**Finding the shear strain between [100] and [001] that gives AlGaSbP (I2_12_12_1) a target band gap**

The target is a band gap of 0.313 eV (within 0.010 eV) for AlGaSbP (I2_12_12_1). Calculations with PBEsol in SIESTA locate the required shear strain between [100] and [001]. All structures had previously been relaxed at the PBE level. The accessible settings are limited to 0, +1.8, +3.6 and +5.4 %.

At 0 %, the initial calculation yields 0.400 eV. Here the first setting, taken from one end of the range, gave too high a result. Consequently, the search moves to +1.8 %, which gives 0.384 eV.

Further along, at +3.6 %, the result is 0.340 eV. Following a straight line through the latest pair of runs points to roughly +4.7 %. The calculation at +5.4 % returns 0.279 eV. Since neither +3.6 % nor +5.4 % gives a result within the tolerance, no setting is found, even though these neighbours bracket the target of 0.313 eV. The closest is +3.6 %, at 0.340 eV. By linear interpolation, the target corresponds to about +4.4 %.